For 9 crystals of four elements, the task is to find one whose mean nearest-neighbour distance equals 1.9803 Å within 0.0300 Å, by calculating the mean nearest-neighbour distance of single candidates in SIESTA with AM05. The mean atomic mass is known for all candidates, as shown in the table.

| candidate | structure | mean atomic mass (u) |
|---|---|---|
| PdPtSiGe | P2_1/m | 101 |
| Li2Zn2AsP | R3m | 42 |
| BaAl2SnO6 | P4/mmm | 41 |
| CsPbIF2 | P4/mmm | 101 |
| Al2In6Sb5As3 | C2 | 99 |
| Ni3PtSi2Ge2 | Pm | 72 |
| GaIn3AsP3 | Pmm2 | 73 |
| Ba2NbFeO6 | P4/mmm | 52 |
| Li2TaNbO6 | Amm2 | 38 |

The choice of candidates is guided by earlier results for crystals of four elements, in which a higher mean atomic mass mostly goes with a larger mean nearest-neighbour distance.

The search begins with Li2Zn2AsP, giving 2.4869 Å. Since the value was above the target, Li2TaNbO6 was tried next, with a lower mean atomic mass of 38 u. The result was 1.9012 Å. Being below the target, the result points to a higher mean atomic mass. For BaAl2SnO6 (mean atomic mass 41 u), the calculation gave 2.0198 Å. The search was ended without a match. On the basis of the results so far and the rule that guided the search, the wanted crystal is expected to have a mean atomic mass between 38 u and 41 u, but none of the untried candidates falls in that range. The closest result was obtained for BaAl2SnO6, at 2.0198 Å.